At which share of Ag replaced by Au does the volume per atom of Na2Ag2TeSe (P4mm) reach 23.704 Å³, within 0.020 Å³? Calculations with r2SCAN in the unnamed plane-wave code answer this. The calculations are limited to 0, 25, 50, 75 and 100 %.

A first calculation at 50 % yields 23.483 Å³. That is too low, and one run does not show which way to go, so a second run follows at 100 %. It gives 23.301 Å³. The step went astray. At 0 %, on the other side, the result is 23.691 Å³. That matches 23.704 Å³ within tolerance, so the search stops here, after three runs.

Every run, listed in the order it was made:

```
share replaced (%)  volume per atom (Å³)
50                                23.483
100                               23.301
0                                 23.691
```